At which pressure does the shortest interatomic distance of AlN (wurtzite) reach 1.888 Å, within 0.003 Å? We answer this with PBE calculations in the unnamed plane-wave code. We can only run the calculations at -2, -1, 0, 0.9, 2.1, 4.5, 9, 15, 22.5 and 30 GPa.

The first run, at 0 GPa, gives 1.903 Å. Because pressure usually brings the atoms closer together, a result that is too high calls for a move toward 2.1 GPa. That run gives 1.896 Å. From the last two runs, a straight line hits the target at roughly 4.50 GPa. At 4.5 GPa, the closest setting, the result is 1.888 Å. This is within the tolerance, so the search ends.